# Screening of crystals with the rock-salt structure that contain chlorine by band gap

This section looks for a band gap of 3.52 eV, to within 0.20 eV, among 8 crystals with the rock-salt structure that contain chlorine. The band gap of each candidate is computed separately with G0W0@PBEsol in VASP. The structures used here had been relaxed with PBEsol in a previous step. The table below gives the known mean atomic mass of every candidate.

```
candidate  mean atomic mass (u)
NaCl                       29.2
RbCl                       60.5
KCl                        37.3
LiCl                       21.2
AgCl                       71.7
CuCl                       49.5
CsCl                       84.2
TlCl                      119.9
```

The choice is guided by earlier results for crystals with the rock-salt structure that contain chlorine, in which a higher mean atomic mass mostly coincides with a smaller band gap. The first candidate is KCl, with a band gap of 8.10 eV. Being above the target, this calls for a higher mean atomic mass. CsCl, at 84.2 u, gives 7.62 eV. This lies above the target. With its higher mean atomic mass of 119.9 u, TlCl is calculated next and gives 3.40 eV. This crystal satisfies the tolerance and is the one looked for, and the search concludes after three runs.